## Search among films with (11-20) faces that contain silicon for a specified work function

A work function of 3.7 eV, within 0.1 eV, was sought among 11 films with (11-20) faces that contain silicon by calculating one candidate at a time with PBEsol in VASP. Values of the mean nearest-neighbour distance, obtained in earlier calculations, are available for all candidates and are listed below.

| candidate | crystal structure | film | mean nearest-neighbour distance (Å) |
|---|---|---|---|
| Si3GeC2(11-20) | P3m1 | 8.1 Å | 1.932 |
| SiC(11-20) | NiAs type | 4.3 Å | 1.892 |
| V2SiC(11-20) | R-3m | 5.7 Å | 2.085 |
| Co2NiMo2Si4(11-20) | P3m1 | 5.6 Å | 2.292 |
| Si3C(11-20) | – | 8 Å, Si at the surface | 1.996 |
| VSiC2(11-20) | R3m | 4.6 Å | 1.837 |
| TiTaSiC(11-20) | – | 7 Å, C at the surface | 2.186 |
| SrAlSi(11-20) | P-6m2 | 10.6 Å | 2.732 |
| MgAl2Si2(11-20) | P-3m1 | 8.1 Å | 2.540 |
| CaMgSi(11-20) | P-6m2 | 6.9 Å | 2.771 |
| Si3SnC4(11-20) | P3m1 | 4.8 Å | 1.853 |

For films with (11-20) faces that contain silicon, earlier results indicate that the work function is mostly smaller where the mean nearest-neighbour distance is larger. This was taken into account when the candidates were chosen. First, Co2NiMo2Si4(11-20) was calculated, yielding a work function of 4.6 eV. A crystal with a larger mean nearest-neighbour distance was needed after this high value, and CaMgSi(11-20), at 2.771 Å, was calculated, giving 3.7 eV. The search ended with CaMgSi(11-20), whose value of 3.7 eV meets the target of 3.7 eV.